We look for the biaxial strain in the (0001) plane at which the band gap of CdH2O2 (P-3m1) reaches 1.760 eV, within 0.005 eV, using PBE+D3(BJ) in VASP. Only the settings -2.4, -1.6, -0.8 and 0 % are available for runs.

First, at 0 %: 1.658 eV. Starting from an extreme setting left just one direction open once the first value proved too low. Next in line is -0.8 %, which yields 1.695 eV.

Drawing a straight line through the last two points puts the target near -2.21 %. We run the closest available setting, -2.4 %, and get 1.761 eV. The target of 1.760 eV is thus met within the tolerance after three runs.